### The strain along [100] under uniaxial stress at which BaTiO3 (P4mm) reaches a target transverse strain

Calculations with PBE in Quantum ESPRESSO were used to find the strain along [100] under uniaxial stress at which BaTiO3 (P4mm) has a transverse strain of 0.500 %, within 0.050 %. The calculations are limited to -1, -0.5, +0.5 and +1 %.

The starting point was +1 %, which gave −0.418 %. So far the result is too low. It is known that a crystal that is stretched in one direction usually shrinks across it. The search therefore moves to −0.5 %. There the value is 0.243 %.

A linear estimate from the last two runs places the target near −1.08 %. We used the nearest available setting, −1 %, and obtained 0.499 %. This meets the tolerance. In total, the search required three runs.